Finding a crystal with a chosen effective electron mass among crystals that contain phosphorus

Which of 10 crystals that contain phosphorus has an effective electron mass of 0.19 mₑ, within 0.01 mₑ? We calculate the effective electron mass one candidate at a time with MS2 in GPAW. The crystal structures used here had been relaxed beforehand with a different method, r2SCAN.

The candidates and their band gaps, known from earlier calculations, are listed below.

| candidate | structure | band gap (eV) |
|---|---|---|
| Al8AsP7 | Cm | 1.87 |
| Al2SbP | P3m1 | 0.85 |
| AlTlAsP | R3m | 0.49 |
| GaB2SbP2 | P3m1 | 0.62 |
| GaPO4 | I-4 | 5.29 |
| Al2Ga4As5P | P1 | 1.50 |
| B2PN | P-4m2 | 1.68 |
| GaBP2 | P3m1 | 0.77 |
| BPO4 | I-4 | 8.14 |
| AlB2SbP2 | P3m1 | 0.78 |

Since earlier results for crystals that contain phosphorus show a larger band gap mostly accompanying a larger effective electron mass, the search among them relied on this tendency.

The search starts with Al8AsP7, for which the effective electron mass is 0.32 mₑ. To bring the result down, we choose a crystal with a smaller band gap, AlTlAsP at 0.49 eV, which gives 0.05 mₑ. A straight line through the last two results puts the target at a band gap of about 1.21 eV. Of the remaining candidates, Al2Ga4As5P comes closest (1.50 eV), and it gives 0.19 mₑ. Since this result lies within the tolerance, the crystal is the one sought, and no further candidates were needed.